Which strain along [1-100] under uniaxial stress gives AlGa2BAs4 (P3m1) a mean nearest-neighbour distance of 2.291 Å, within 0.002 Å? To find out, we ran r2SCAN+D3(BJ) calculations in the unnamed code at several settings. The available settings for this search are -4.5, -3, -1.5 and 0 %, so the answer has to be taken from these alone.

At −3 %, the starting point, the result is 2.280 Å. With the value too low, the choice of the next setting follows from the fact that stretching a crystal usually moves its atoms apart. Accordingly, −1.5 % is tried next, and it yields 2.291 Å. The result is close enough to the target of 2.291 Å, and the search stops after two runs.